Calculations at the PBEsol level in the unnamed code are used here to find, one by one, which of 13 crystals of space group R-3m has a minimum optical phonon frequency of 67.1 cm⁻¹, within 5.0 cm⁻¹. Known values of mean atomic mass for the candidates are collected below.

\begin{tabular}{lr}
\hline
candidate & mean atomic mass (u) \\
\hline
CuAgSn & 97 \\
Si3Sn2 & 64 \\
Ti4NbN5 & 35 \\
Rb4PdPt & 107 \\
RbLaS2 & 72 \\
ScGaN2 & 36 \\
MgCoO2 & 29 \\
NiPdO2 & 49 \\
Li5Zr2 & 31 \\
Ti3Co4Rh & 60 \\
Cs2Sn2O3 & 79 \\
Li6ZnAg & 27 \\
Zr5Al2C3 & 55 \\
\hline
\end{tabular}

For crystals of space group R-3m, earlier results indicate that minimum optical phonon frequency mostly falls where mean atomic mass is higher. The search uses this to pick candidates.

Starting with ScGaN2, the calculation gives 136.6 cm⁻¹. Since the result is too high, RbLaS2 is chosen next for its higher mean atomic mass of 72 u, and it gives 68.5 cm⁻¹. The search is complete after two runs, since this crystal meets the target.